We look for a crystal with a shear modulus of 12 GPa, within 1 GPa, among 8 crystals of 5 elements. Candidates are calculated one at a time with PET-MAD-S 1.6, using UPET 0.3.1. The following table gives the mean nearest-neighbour distance of the candidates, based on earlier calculations.

| candidate | structure | mean nearest-neighbour distance (Å) |
|---|---|---|
| YSc2AlGaN5 | Cm | 2.098 |
| Cd2Cu4Si2Te7Se | P1 | 2.534 |
| Cd4Hg2Te4SeS | C2 | 2.720 |
| Al2Ga3InAs4N2 | Cm | 2.134 |
| ScAlIn4As2N4 | P3m1 | 2.218 |
| ZnCu2PbSe2S2 | Fmm2 | 2.374 |
| AlGa2In3AsN5 | P3m1 | 2.049 |
| Al2In4Sb4PN | P-4m2 | 2.545 |

Since earlier results for crystals of 5 elements mostly pair a larger mean nearest-neighbour distance with a lower shear modulus, the mean nearest-neighbour distance of each candidate serves as a guide to its shear modulus.

We start with Al2In4Sb4PN, which gives 26 GPa.

That is too high. A candidate with a larger mean nearest-neighbour distance is needed, so Cd4Hg2Te4SeS (2.720 Å) comes next and gives 13 GPa.

The result lies within the tolerance, which makes this the crystal the search set out to find.